To find the pressure that gives KScSn2O6 (P4/mmm) a mean nearest-neighbour distance of 2.15 Å within 0.01 Å, I ran a series of PBEsol calculations with GPAW. Only a fixed set of settings could be run, namely 0, 4, 8 and 12 GPa.

At 4 GPa, the first calculation yielded 2.13 Å.

The last result was too low, and because pressure usually brings the atoms closer together, the following run used 0 GPa. It returned 2.15 Å. This falls within the tolerance, and the search was complete.